The task is to find the biaxial strain in the (001) plane for which the volume per atom of Al2SbAs (P-4m2) equals 25.90 Å³, allowing 0.03 Å³. Runs are done with PBEsol in GPAW 26.7.0. The available settings are -0.75, 0, +0.75 and +1.5 %. No runs are possible between or beyond them.

The first calculation, at -0.75 %, comes out at 25.72 Å³. +0.75 % next, because the value is too low and stretching a crystal usually gives it more volume. Result: 26.11 Å³. A straight line through the last two runs reaches the target at about -0.06 %. Nearest available setting is 0 %, which gives 25.92 Å³. This is close enough to 25.90 Å³, so the search ends here, after three runs.